### Searching films that contain tungsten for a given net spin moment per atom

The aim is to find, among 12 films that contain tungsten, one with a net spin moment per atom of 0.32 μB, within 0.01 μB. Candidates are calculated one by one with PBEsol in VASP 6.6.1.

Earlier calculations give the density of states near the Fermi level of each candidate:

```
candidate         crystal structure                     film  DOS within 0.2 eV of the Fermi level (states/eV per atom)
FeCo2WP2(100)                Pmn2_1                    7.2 Å                                                        1.0
MnCo2WP2(100)                Pmn2_1                    7.1 Å                                                        0.9
CuWO4(010)                     P2/c                    5.5 Å                                                        0.2
Co3W(0001)                 P6_3/mmc                    8.1 Å                                                        1.0
CoWSi(110)                        –    8 Å, W at the surface                                                        0.9
CoW2(110)                         –  13 Å, Co at the surface                                                        1.2
Zr3TiW2C6(11-20)                  –   9 Å, Ti at the surface                                                        0.4
V2W5Si5Ge3(100)                   –    8 Å, V at the surface                                                        0.7
VWSi3Ge(010)                   Amm2                    6.8 Å                                                        0.8
TiWMoSi6(001)                     –  10 Å, Ti at the surface                                                        0.6
VWSi4(0001)                       –    9 Å, V at the surface                                                        0.6
HfFe2W(110)                  P4/mmm                    6.4 Å                                                        0.8
```

Earlier results for films that contain tungsten suggest that a higher density of states near the Fermi level usually comes with a larger net spin moment per atom. The search uses this. First: FeCo2WP2(100). Result: 0.26 μB. Below the target. CoW2(110) has a higher density of states near the Fermi level, 1.2 states/eV per atom, and gives 0.32 μB. This crystal meets the target of 0.32 μB, and the search ends after two runs.